**Which of the crystals of space group Fm-3m has the required elastic constant C12**

Target: an elastic constant C12 of 34.1 GPa, within 2.0 GPa, among 11 crystals of space group Fm-3m. Candidates were calculated one by one with PET-MAD-S 1.6 in UPET 0.3.1. Previous calculations provide the formation energy for every candidate, listed below.

| candidate | formation energy (eV/atom) |
|---|---|
| Ca3Al | −0.0671 |
| Rb2WCl6 | −1.5985 |
| ZrZn3 | −0.2222 |
| SrGeF6 | −3.3178 |
| Na6I3N | −0.8793 |
| Cs2InCuI6 | −1.1432 |
| CaSiF6 | −3.7731 |
| Cs2CdPbI6 | −1.3020 |
| InSn3 | 0.1802 |
| Cs2WCl6 | −1.6265 |
| K2WCl6 | −1.5663 |

Earlier results for crystals of space group Fm-3m suggest that the elastic constant C12 is mostly higher where the formation energy is higher, and the search uses this as a guide.

First up is Rb2WCl6: its elastic constant C12 comes out at 12.8 GPa. Since the value falls short, we chose ZrZn3, with a higher formation energy of −0.2222 eV/atom, and obtained 75.6 GPa. From the last two runs, a linear estimate points to a formation energy of about −1.1317 eV/atom. Cs2InCuI6, with −1.1432 eV/atom, is closest among the rest and yields 33.1 GPa. So this is the one, and the search is complete after three runs.